The task is to find the pressure that gives TiH (P4_2/mmc) a density of 4.347 g/cm³ within 0.010 g/cm³. Each run is an LDA calculation in Quantum ESPRESSO. The set of possible settings is fixed: 0, 2.5, 5, 7.5 and 10 GPa.

I started at 0 GPa, which gives 4.309 g/cm³. So far the value is too low. The next setting follows from the fact that pressure raises the density, which points to 5 GPa. Its result is 4.454 g/cm³.

The target lies between the results at 0 GPa and 5 GPa, so the next run is at 2.5 GPa, between the two. It gives 4.383 g/cm³. The search ends without a match. The results for 0 GPa and 2.5 GPa, which are adjacent settings, bracket 4.347 g/cm³, yet both miss the tolerance. Best is 2.5 GPa with 4.383 g/cm³, and interpolating linearly gives about 1.3 GPa.

For reference, this is the full list of runs, in the sequence they were carried out:

```
pressure (GPa)  density (g/cm³)
0                         4.309
5                         4.454
2.5                       4.383
```